**Tuning the density of Ni3Mo (Pmmn) by biaxial strain in the (001) plane**

Calculations with HSEsol in the unnamed plane-wave code are used to find the biaxial strain in the (001) plane that brings the density of Ni3Mo (Pmmn) to 10.05 g/cm³, within 0.01 g/cm³. Calculations can be done at 0, +0.8, +1.6 and +2.4 % and at no other setting.

The first run, at 0 %, gives 10.15 g/cm³. It is known that stretching a crystal usually lowers its density. With the current value too high, the search continues at +0.8 %, which yields 10.05 g/cm³. The result lies close enough to 10.05 g/cm³, so the search stops after two runs.